Runs with PET-OMAD-S in UPET determine at which pressure the density of Y2AgO4 (I4/mmm) comes to 7.011 g/cm³, within 0.030 g/cm³. The available settings are limited to 0, 4, 8 and 16 GPa.

A first run at 8 GPa gives 6.711 g/cm³.

The result so far is too low. The search continues on the side indicated by the fact that pressure raises the density, with 16 GPa giving 7.009 g/cm³.

This is within tolerance of the target, 7.011 g/cm³, and the search ends after two runs.